Question: what pressure gives Hf5Al2C3 (R-3m) a volume per atom of 15.34 Å³, within 0.07 Å³? Runs at several settings with PBE in CP2K answer it. The calculations are limited to 0, 4, 8 and 12 GPa, and no other settings are possible.

Run 1 is at 0 GPa. It gives 15.86 Å³. Current value: too high. Because pressure lowers the volume per atom, the search moves toward 8 GPa. Result: 15.11 Å³. A straight line through the last two runs reaches the target at about 5.5 GPa. The nearest available setting is 4 GPa, which gives 15.47 Å³. The search ends without a match. The target 15.34 Å³ lies between the results for 4 GPa and 8 GPa, which are neighbouring settings, but neither result is within the tolerance. The closer one is 4 GPa, with 15.47 Å³. A straight line between the two results reaches the target at about 5.4 GPa.